Calculations with rev-vdW-DF2 in VASP are made one candidate at a time to find which of 15 crystals of space group Cmc2_1 has a band gap of 1.96 eV, within 0.08 eV.

The table lists the mean nearest-neighbour distance of the candidates, as obtained in earlier calculations.

| candidate | mean nearest-neighbour distance (Å) |
|---|---|
| SiP | 2.279 |
| ZrGeTe4 | 2.761 |
| Sn2SbS2I3 | 2.782 |
| CdSnO2 | 2.143 |
| AlHO2 | 1.451 |
| CuGeO2 | 1.935 |
| SnPbO2 | 2.174 |
| GeSnO2 | 1.984 |
| Sn2SbS2Br3 | 2.705 |
| GeSnTe4 | 2.815 |
| SnSe | 2.754 |
| SbAs | 2.703 |
| HfGeTe4 | 2.758 |
| BrF3 | 1.879 |
| Sn2SbS2Cl3 | 2.644 |

The choice of candidates follows a trend seen in earlier results for crystals of space group Cmc2_1, where a larger mean nearest-neighbour distance mostly goes with a smaller band gap.

1. The search starts with SnSe, which gives 0.45 eV.
2. With the result too low, the search turns to a smaller mean nearest-neighbour distance. SiP, with 2.279 Å, gives 1.11 eV.
3. Since the value falls short of the target, a crystal with a smaller mean nearest-neighbour distance is chosen next. This is GeSnO2, at 1.984 Å, which gives 1.51 eV.
4. The result is too low. The next candidate, BrF3, has a smaller mean nearest-neighbour distance (1.879 Å) and gives 2.00 eV.

This crystal therefore meets the criterion, and the search stops after four runs.